**Selecting from cadmium-doped crystals by substitution energy**

The aim is to find which of 11 cadmium-doped crystals has a substitution energy of 0.947 eV, to within 0.070 eV. The substitution energy is calculated for one candidate at a time with r2SCAN in GPAW. Each candidate's distance to the site's neighbours is already known from earlier work and is given in the table below.

| candidate | crystal structure | defect | mean distance to neighbours (Å) |
|---|---|---|---|
| Li8AlGa3Rh4 | P-43m | Cd-doped, cell of 32 atoms | 2.69 |
| MgCuSn | half-Heusler | Cd-doped, cell of 24 atoms | 2.69 |
| Al10WMo | P312 | Cd-doped, cell of 36 atoms | 2.83 |
| TiAlCu2 | Heusler | Cd-doped, cell of 32 atoms | 2.67 |
| AlCuTeS | I2_12_12_1 | Cd-doped, cell of 32 atoms | 2.65 |
| Al3As2P | Imm2 | Cd-doped, cell of 30 atoms | 2.58 |
| Hg3Te2S | P3m1 | Cd-doped, cell of 24 atoms | 2.80 |
| Al5As4P | R3m | Cd-doped, cell of 30 atoms | 2.60 |
| LiGaTe2 | I-42d | Cd-doped, cell of 40 atoms | 2.81 |
| CsAl3 | I-4m2 | Cd-doped, cell of 24 atoms | 2.71 |
| AlGa2As3 | P6_3mc | Cd-doped, cell of 36 atoms | 2.60 |

In earlier results for cadmium-doped crystals, those with a larger distance to the site's neighbours have mostly had a lower substitution energy. This trend, which holds for cadmium-doped crystals, is used to guide the choice.

1. The search starts with Cd-doped CsAl3, which gives 0.116 eV.
2. Since this lies below the target, the next candidate is Cd-doped Al5As4P, with a smaller distance to the site's neighbours of 2.60 Å. It gives 1.822 eV.
3. On a linear estimate, the target corresponds to a distance to the site's neighbours near 2.66 Å. Among the remaining crystals Cd-doped TiAlCu2 is closest, at 2.67 Å, and its result is 0.929 eV.

That matches the target of 0.947 eV, and the search stops after three runs.